Searching crystals of two elements for a chosen electronic permittivity

Which of 12 crystals of two elements had an electronic permittivity of 3.944, within 0.300? The electronic permittivity was calculated for one candidate at a time with PBEsol in the unnamed code.

Earlier calculations had already given the minimum direct gap of each candidate, as listed below.

| candidate | minimum direct gap (eV) |
|---|---|
| LiF (rock salt) | 9.051 |
| CaF2 (Pmc2_1) | 6.728 |
| GaN (zinc blende) | 1.702 |
| BAs (zinc blende) | 3.251 |
| MgSe (NiAs type) | 2.354 |
| CO2 (P6_222) | 6.397 |
| AlAs (zinc blende) | 1.905 |
| GeO2 (P3_121) | 3.413 |
| ZnO2 (Pa-3) | 2.358 |
| Ge3N4 (P31c) | 2.232 |
| SiO2 (Pa-3) | 4.383 |
| RbF (rock salt) | 5.745 |

The choice of candidates drew on a pattern seen earlier in crystals of two elements: where the minimum direct gap was larger, the electronic permittivity was mostly lower. The calculation for CaF2, the first candidate, gave 2.309. Too low, and the search moved to a smaller minimum direct gap, choosing RbF (5.745 eV), which gave 2.146. Contrary to the rule of thumb, RbF took the value further from the target. The minimum direct gap alone did not decide the outcome, and the search continued. With the result too low, the next pick was SiO2, whose minimum direct gap was smaller at 4.383 eV. It gave 4.064. That was close enough to 3.944, so this crystal was the one the search had been looking for. It took three runs.